Among 12 crystals of three elements, we look for one that reaches an effective hole mass of 1.485 mₑ, within 0.050 mₑ, calculating each candidate with PBE in SIESTA 5.4.2. The crystal structures come from an earlier relaxation with PBEsol. The following table collects the band gap of the candidates, as earlier calculations give it.

<table>
<tr><th>candidate</th><th>structure</th><th>band gap (eV)</th></tr>
<tr><td>Si8Sn3C</td><td>Cm</td><td>0.306</td></tr>
<tr><td>HfTi3O8</td><td>R-3m</td><td>1.411</td></tr>
<tr><td>AlInP2</td><td>F-43m</td><td>1.286</td></tr>
<tr><td>YInN2</td><td>Cmmm</td><td>0.806</td></tr>
<tr><td>AlTlF4</td><td>I4/mcm</td><td>4.227</td></tr>
<tr><td>VInC2</td><td>P6_3mc</td><td>0.608</td></tr>
<tr><td>GaIn6P7</td><td>R3m</td><td>0.645</td></tr>
<tr><td>MgGa2O4</td><td>spinel</td><td>3.336</td></tr>
<tr><td>Si3SnO8</td><td>P2/m</td><td>2.852</td></tr>
<tr><td>In3BiO6</td><td>R3</td><td>1.798</td></tr>
<tr><td>Si2PbN4</td><td>P2_1/m</td><td>0.985</td></tr>
<tr><td>Mg3AsP</td><td>Cmme</td><td>0.512</td></tr>
</table>

The choice follows a trend from earlier results for crystals of three elements: those with a larger band gap mostly have a larger effective hole mass. For Si2PbN4, the first candidate, the calculated effective hole mass is 1.431 mₑ. The result lies below the target. We therefore turn to AlInP2, whose band gap of 1.286 eV is larger, and obtain 0.275 mₑ. Here the rule of thumb fails: AlInP2 moves away from the target, which shows that the band gap is only part of the picture. A larger band gap should raise the value, so we try MgGa2O4 (3.336 eV) and find 1.458 mₑ. That matches the target of 1.485 mₑ, and the search stops after three runs.